### The Fermi velocity of crystals that contain antimony: locating a target value

The task is to find, among 9 crystals that contain antimony, a crystal whose Fermi velocity is 8.525 ×10⁵ m/s. A deviation of 0.100 ×10⁵ m/s is allowed. The calculations use TM in VASP 6.6.1, one crystal after another. Earlier calculations give the volume per atom of each candidate. They are listed below.

| candidate | volume per atom (Å³) |
|---|---|
| Al2SbAs (P4/mmm) | 20.393 |
| MgAuSb (half-Heusler) | 22.182 |
| LiMgSb (half-Heusler) | 20.527 |
| PtSb (NiAs type) | 20.377 |
| InNiSb (half-Heusler) | 19.505 |
| InSb (R-3m) | 27.115 |
| MgAgSb (half-Heusler) | 22.465 |
| SnSb (rock salt) | 27.715 |
| AlSb (NiAs type) | 22.603 |

For crystals that contain antimony, earlier results link the two properties: a larger volume per atom mostly comes with a higher Fermi velocity. This tells us which candidate to try.

First we calculate SnSb. This gives 13.950 ×10⁵ m/s. The result lies above the target. So we turn to LiMgSb, which has a smaller volume per atom of 20.527 Å³. Its value is 5.771 ×10⁵ m/s. The last two results define a straight line. On it, the target falls at a volume per atom of about 22.947 Å³. AlSb comes closest, with 22.603 Å³, and gives 8.549 ×10⁵ m/s. The search ends here, since this crystal is the one we looked for.